The strain along [100] under uniaxial stress that gives VWN2 (Imm2) a chosen density

At what strain along [100] under uniaxial stress does the density of VWN2 (Imm2) come to 11.916 g/cm³, within a tolerance of 0.010 g/cm³? Calculations with PBEsol in SIESTA are used to find out. Calculations for this entry are available only at -3, -2, -1 and 0 %.

At 0 %, the starting point, the calculation yields 11.699 g/cm³. The value so far is too low, and since stretching a crystal usually lowers its density, the next setting to try is −1 %, which gives 11.770 g/cm³. Taking a straight line through the previous two runs, the target falls at about −3.1 %, and the closest setting that can be used, −3 %, produces 11.917 g/cm³. The result lies within the allowed deviation from the target, so the search ends after three runs.